The aim is to find, among 11 crystals of three elements, one with a band gap of 1.836 eV, to within 0.090 eV. Candidates are calculated one after another with PBE+D4, using CP2K. All structures used here come from an earlier relaxation with PBEsol.

Each candidate's mean atomic mass is known beforehand:

<table>
<tr><th>candidate</th><th>structure</th><th>mean atomic mass (u)</th></tr>
<tr><td>Cd3Hg2Te5</td><td>I-4m2</td><td>137.64</td></tr>
<tr><td>KS3I</td><td>R3m</td><td>52.44</td></tr>
<tr><td>AlCuTe2</td><td>I-42d</td><td>86.43</td></tr>
<tr><td>GaInSb2</td><td>Cm</td><td>107.02</td></tr>
<tr><td>In2C3N6</td><td>R-3c</td><td>31.79</td></tr>
<tr><td>NaLi2F3</td><td>P2/m</td><td>15.64</td></tr>
<tr><td>In2SbN</td><td>R3m</td><td>91.35</td></tr>
<tr><td>NaCuCl2</td><td>Amm2</td><td>39.36</td></tr>
<tr><td>Ga2C3N6</td><td>R-3c</td><td>23.59</td></tr>
<tr><td>AlIn3P4</td><td>R3m</td><td>61.92</td></tr>
<tr><td>KSe3I</td><td>R3m</td><td>80.58</td></tr>
</table>

To choose among the candidates, we use what earlier results show for crystals of three elements: a higher mean atomic mass mostly comes with a smaller band gap.

1. The first candidate is GaInSb2, with a band gap of 0.000 eV.
2. The result is too low. We move to a crystal with a lower mean atomic mass, KSe3I (80.58 u), which gives 0.817 eV.
3. Through the last two results a straight line suggests a mean atomic mass near 47.60 u. KS3I, at 52.44 u, is the nearest of the remaining candidates and gives 0.000 eV.
4. KS3I does not follow the rule of thumb: its result is further from the target. Other factors besides mean atomic mass play a part, so we go on. Since the value lies below the target, we take Ga2C3N6, whose mean atomic mass is lower at 23.59 u. Its result is 1.863 eV.

So this crystal meets the target 1.836 eV, and no further candidates need to be checked.